Calculations with PBEsol in VASP serve to determine the biaxial strain in the (0001) plane at which Al2Cu3Ag3 (R-3m) reaches a volume per atom of 13.56 Å³, within 0.03 Å³. The accessible settings are limited to -3.6, -2.4, -1.2 and 0 %, and no intermediate values can be run.

A first run at 0 % yields 14.16 Å³. It is known that stretching a crystal usually gives it more volume. With the current value too high, the search moves to -2.4 %, and the run returns 13.76 Å³. A straight line through the last two runs reaches the target at about -3.6 %. The nearest available setting is -3.6 %, which gives 13.58 Å³. The search is complete, since this value is within the tolerance.